At which biaxial strain in the (001) plane does the density of CoNiSiGe (P2_1) reach 7.649 g/cm³, within 0.010 g/cm³? Calculations with PBE in VASP are used to find out. No setting other than -2, -1, 0, +1 and +2 % is available for a run.

The first run, at 0 %, gives 7.588 g/cm³. The value so far is too low. Since stretching a crystal usually lowers its density, the next setting is -1 %. It gives 7.653 g/cm³. This meets the tolerance. The search is complete.